The question is what biaxial strain in the (001) plane brings the density of HfTi3N4 (C2/m) to 7.40 g/cm³, give or take 0.02 g/cm³. It is settled by PET-OMat-S calculations in UPET. The choice is restricted to 0, +1.5, +3 and +4.5 %.

The first run, at 0 %, gives 7.69 g/cm³. So far the result is too high. It is known that stretching a crystal usually lowers its density. The search therefore moves to +1.5 %, which gives 7.55 g/cm³. The last two runs, joined by a straight line, point to about +3.1 %. The run is made at +3 %, the nearest setting, and gives 7.41 g/cm³. That meets the target of 7.40 g/cm³ within the tolerance, so no further runs are needed.